**Finding a specified volume per atom among crystals that contain tellurium**

The question is which of 10 crystals that contain tellurium has a volume per atom of 24.506 Å³, within 0.500 Å³. We calculate the volume per atom for one candidate at a time, with PBE in VASP 6.6.1. The following table gives the known mean atomic mass of the candidates.

| candidate | structure | mean atomic mass (u) |
|---|---|---|
| ZnBe2Te3 | P3m1 | 77.7 |
| Bi2Te5 | P-3m1 | 150.9 |
| In3WTe | Pm-3m | 131.2 |
| TmNbTe3 | P4/mmm | 128.9 |
| GeSbTe3 | R3m | 115.4 |
| BTe | Cmcm | 69.2 |
| Cd2TeSe5 | I4/mmm | 93.4 |
| CdTe2 | R-3m | 122.5 |
| HfMoTe5 | P6/mmm | 130.3 |
| TeO4 | Im-3m | 38.3 |

Among crystals that contain tellurium, a higher mean atomic mass mostly goes with a larger volume per atom, as earlier results show. We use this to choose which candidate to calculate.

Run 1: GeSbTe3, which gives 30.261 Å³. Too high. The next candidate should have a lower mean atomic mass, so we take Cd2TeSe5, whose mean atomic mass is 93.4 u. Result: 24.479 Å³. That meets the target of 24.506 Å³, so the search stops with this crystal.